The target is a band gap of 0.351 eV for Ca5As3H (P6_3/mcm), with a tolerance of 0.004 eV. The biaxial strain in the (0001) plane is varied between runs, each calculated with PBEsol in GPAW. At settings other than -2, -1, 0, +1 and +2 %, no runs could be done.

The search begins at 0 %, where the result is 0.368 eV.

As the value is too high and its dependence on the setting is not yet known, a second calculation is performed at +1 %. It yields 0.349 eV.

Since this value satisfies the tolerance, the search terminates after two runs.

The interpolated setting for exactly 0.351 eV is about +0.89 %.